The aim is to determine the share of Ba replaced by Sr for which BaTiO3 (R3m) attains a lattice parameter c of 6.8630 Å, within a tolerance of 0.0100 Å. The calculations are carried out in MACE 0.3.16 with MACE-MPA-0. Calculations are available only at the following settings: 0, 33.3, 66.7 and 100 %.

At 0 %, the initial calculation yields 7.0789 Å. At the extreme setting used first, the value was too high. This leaves only the settings on one side to be tried. The run at 66.7 % gives 6.9327 Å. The straight line defined by the last two runs meets the target at approximately 98 %. The next run is therefore made at 100 %, the nearest available setting, giving 6.8688 Å. This is close enough to the target of 6.8630 Å to satisfy the tolerance. The search therefore ends, having required three runs.